## Crystals of space group P4/mmm: search for a given formation energy

The question was which of 14 crystals of space group P4/mmm has a formation energy of -0.285 eV/atom, within 0.070 eV/atom. We calculated the formation energy for one candidate at a time with RPBE in GPAW.

The table below lists the volume per atom of each candidate, taken from earlier calculations.

```
candidate  volume per atom (Å³)
TaNbC2                     11.4
Al2Cu                      16.8
FeSi2                      12.8
Co2Cu                      14.3
HfTiN2                     11.0
K2TaNbO6                   13.3
FeSn2                      21.3
Al3Co                      14.5
HfCrN2                     11.0
Ga2Fe                      15.6
TaAl4W                     16.3
TiVC2                       9.8
TaWGe4                     16.2
ZrVC2                      11.3
```

We used a trend from earlier results for crystals of space group P4/mmm: those with a larger volume per atom mostly have a higher formation energy.

The search began with Co2Cu. Its formation energy was 0.744 eV/atom.

This was too high, so a crystal with a smaller volume per atom came next: HfTiN2, whose volume per atom is 11.0 Å³. It gave -1.471 eV/atom.

A straight line through the last two results put the target at a volume per atom of about 12.8 Å³. The nearest remaining candidate was FeSi2 (12.8 Å³), which gave -0.299 eV/atom.

This crystal met -0.285 eV/atom, which ended the search after three runs.